**The shear strain between [100] and [010] at which Zr3HfSi4 (Pm) attains a given mean nearest-neighbour distance**

Calculations with PET-OMat-S in UPET serve to find the shear strain between [100] and [010] at which the mean nearest-neighbour distance of Zr3HfSi4 (Pm) equals 2.5932 Å within 0.0010 Å. Runs could be performed at 0, +1.2, +2.4 and +3.6 % and at no other settings.

At 0 %, the first run yields 2.6015 Å. The value from the first run, made at an extreme setting, exceeds the target. With the search thus confined to one side, +1.2 % follows and gives 2.5933 Å. This lies within the tolerance, and the search ends after two runs.